The task is to find the share of As replaced by P at which AlAs (rock salt) has a transverse speed of sound of 4.27 km/s, within 0.07 km/s. The calculations use PET-OMat-S in UPET. Results can be obtained at 0, 25, 50, 75 and 100 % only.

The search begins at 25 %, which gives 3.21 km/s.

The result is too low, and one run cannot show the direction. So the next run is at 50 %, which gives 3.47 km/s.

The result is still short of the target, though it moved the right way. The next run, at 75 %, gives 3.71 km/s.

The last step went the right way, but not far enough. The next run goes further, to 100 %. It gives 4.26 km/s.

This matches the target of 4.27 km/s within the tolerance. The search stops here.